### Selecting from crystals of three elements by density of states near the Fermi level

The search covers 12 crystals of three elements. Sought: a density of states near the Fermi level of 0.08 states/eV per atom within 0.02 states/eV per atom, calculated with PBEsol+D3(BJ) in GPAW 26.7.0, one candidate per run. Structures: relaxed with PBE before these calculations. The table gives the known mean atomic mass of each candidate.

| candidate | structure | mean atomic mass (u) |
|---|---|---|
| InAuP2 | P-4m2 | 93.4 |
| BePbAs2 | R3m | 91.5 |
| Ga3As2N | Imm2 | 62.2 |
| Hg2BiBr | R-3m | 172.5 |
| Zn6AgAu | R-3m | 87.1 |
| Ga2InBi3 | I-4m2 | 146.9 |
| CsNaAu2 | P4/mmm | 137.5 |
| In2Au3Bi | C2/m | 171.6 |
| Ga2PN | R3m | 46.1 |
| CaBe2Ge2 | P4/nmm | 40.7 |
| Zn2AgAu | Heusler | 108.9 |
| AgAuBi2 | Immm | 180.7 |

Among crystals of three elements, those with a higher mean atomic mass have mostly had a higher density of states near the Fermi level in earlier results. The choice follows this trend. Run 1: AgAuBi2. Result 0.47 states/eV per atom. Since the value is above the target, Ga2PN follows, with its lower mean atomic mass of 46.1 u. It gives 0.08 states/eV per atom. That matches the target within tolerance. The search ends with this crystal.